Target: a volume per atom of 10.987 Å³ within 0.500 Å³, among 14 crystals of space group Cmmm. Each candidate is calculated in turn with TM in VASP.

The mean atomic mass of each candidate is already known:

| candidate | mean atomic mass (u) |
|---|---|
| Hg4TeSe3 | 145.9 |
| ZrTaCo4Si4 | 62.0 |
| ZnPd3 | 96.2 |
| Pb4TeSe3 | 149.2 |
| Cu3Ag | 74.6 |
| Sc2AlInN4 | 36.0 |
| Si3GeO8 | 23.7 |
| Zr4CN | 65.2 |
| Sr4WMoO8 | 54.2 |
| LuWO4 | 70.5 |
| YSc2InN4 | 43.7 |
| ScWO4 | 48.8 |
| KTaO3 | 53.6 |
| Ti4CN | 36.2 |

In earlier results for crystals of space group Cmmm, the volume per atom is mostly larger where the mean atomic mass is higher. Candidates are chosen accordingly. For LuWO4, the first candidate, the volume per atom is 12.685 Å³. Too high. Next is Sr4WMoO8, whose mean atomic mass is lower at 54.2 u, giving 14.305 Å³. Contrary to the rule of thumb, the value for Sr4WMoO8 departs from the target. Other factors than mean atomic mass matter, and the search goes on. To bring the value down, Sc2AlInN4 with a lower mean atomic mass (36.0 u) is calculated next: 11.002 Å³. The result is within the tolerance, and this crystal is the one sought.